Effective hole mass target across crystals that contain strontium

Target: effective hole mass of 0.321 mₑ, tolerance 0.040 mₑ, among 9 crystals that contain strontium. Effective hole mass is computed per candidate, using AM05 in SIESTA 5.4.2.

Earlier calculations supply minimum direct gap for all candidates, listed below.

| candidate | minimum direct gap (eV) |
|---|---|
| SrTe (rock salt) | 2.785 |
| BaSrH4 (P4/mmm) | 0.995 |
| SrLuCuS3 (Cmcm) | 1.419 |
| Ba3SrTa2O9 (P-3m1) | 3.462 |
| BaSr2Zr3O9 (P-3m1) | 3.377 |
| BaSr2Hf3O9 (P4/mmm) | 3.848 |
| BaSr2Ti3O9 (P-3m1) | 2.017 |
| BaSr2Hf3O9 (P-3m1) | 3.809 |
| SrCu2S2 (I4/mmm) | 1.038 |

Among crystals that contain strontium, earlier results link a larger minimum direct gap to a larger effective hole mass in most cases. The search uses this to pick the next candidate. Starting point SrLuCuS3, result 0.550 mₑ. Result too high. Next candidate BaSrH4, minimum direct gap 0.995 eV, smaller than before. Result 0.322 mₑ. This crystal meets the target within tolerance. The search stops here.